For CdS (zinc blende), we look for the biaxial strain in the (111) plane that gives a density of 4.586 g/cm³ within 0.007 g/cm³. Each run is a calculation with PET-MAD-S 1.6 in UPET. Only the settings 0, +1, +2 and +3 % can be used in the calculations.

We begin at 0 % and obtain 4.730 g/cm³.

It is known that stretching a crystal usually lowers its density. With the present value too high, the search therefore continues with +2 %, and the result is 4.636 g/cm³.

A straight line through the last two runs reaches the target at about +3.1 %. The nearest available setting is +3 %, which gives 4.590 g/cm³.

The result falls within the tolerance, and the search stops after three runs.